The target is a volume per atom of 13.681 Å³, within 0.300 Å³, among 11 crystals that contain silicon. Each candidate is calculated separately with SOGGA in VASP.

The candidates and their known mean atomic mass are as follows:

\begin{tabular}{lr}
\hline
candidate & mean atomic mass (u) \\
\hline
TiSi2 (Fddd) & 35 \\
SiC (R3m) & 20 \\
CoNiSi2 (Pmn2\_1) & 43 \\
Cu2HgSiS4 (Pmn2\_1) & 61 \\
CoSi (Pnma) & 44 \\
Cu2HgSiO4 (Pmn2\_1) & 52 \\
TiTaSi4 (P2/c) & 57 \\
NiSi (Pnma) & 43 \\
AgSi2P3 (Cm) & 43 \\
ZrHfSiGeO8 (I-4m2) & 42 \\
NbSi (Cmcm) & 60 \\
\hline
\end{tabular}

The choice is guided by earlier results for crystals that contain silicon: where the mean atomic mass is higher, the volume per atom is mostly larger as well.

The first result, for SiC, is 10.298 Å³. The value is too low, so TiSi2 is tried next for its higher mean atomic mass of 35 u. It gives 13.647 Å³. The search therefore ends here with the crystal sought.